## Finding the biaxial strain in the (001) plane that gives Al2Ru (Fddd) a wanted density

Calculations with HSE06 in the unnamed plane-wave code are used to determine the biaxial strain in the (001) plane at which the density of Al2Ru (Fddd) comes to 6.38 g/cm³, within a tolerance of 0.02 g/cm³. The calculations, however, can only be carried out at -2, -1, 0, +1 and +2 %, and at no other settings.

The search opens with a run at 0 %, and the result is 6.30 g/cm³. The result up to this point is too low. It is known that stretching a crystal usually lowers its density, so the setting has to be shifted accordingly, and with -1 % the calculation gives 6.39 g/cm³. This meets the target of 6.38 g/cm³ within the tolerance, and so the search is finished. By interpolating between the results, we estimate that 6.38 g/cm³ exactly would correspond to about -0.89 %.